Which of the 10 crystals that contain tantalum has a density of states near the Fermi level of 0.71 states/eV per atom, within 0.02 states/eV per atom, is found by calculating candidates in turn with optB88-vdW in CP2K.

For each candidate, the mean nearest-neighbour distance is already available from previous calculations:

| candidate | structure | mean nearest-neighbour distance (Å) |
|---|---|---|
| Ti2TaNbC4 | P4/mmm | 2.19 |
| HfTaN2 | P-3m1 | 2.25 |
| TaWS4 | Cm | 2.44 |
| TaVS5 | Pmm2 | 2.25 |
| TaVMo | P3m1 | 2.69 |
| TaB | rock salt | 2.30 |
| Ta2ReW3 | Cmm2 | 2.73 |
| TaCrWC | P-3m1 | 2.29 |
| TaS2 | R-3m | 2.48 |
| TiTaSi | P4/nmm | 2.61 |

In earlier results for crystals that contain tantalum, the mean nearest-neighbour distance and the density of states near the Fermi level mostly rise together: a larger mean nearest-neighbour distance, a higher density of states near the Fermi level. This trend guides the search among the candidates.

The search begins with TaVMo, which gives 1.06 states/eV per atom. To lower the result, TaWS4 is taken next, with a smaller mean nearest-neighbour distance of 2.44 Å. It gives 0.40 states/eV per atom. From the last two results, a straight line places the target near a mean nearest-neighbour distance of 2.56 Å. Nearest among those left: TiTaSi (2.61 Å). Result: 0.62 states/eV per atom. After three runs, the search stops here. The rule and the results so far place the mean nearest-neighbour distance of the wanted crystal between 2.61 Å and 2.69 Å. No untried candidate has a mean nearest-neighbour distance in that range. The closest value came from TiTaSi, with 0.62 states/eV per atom.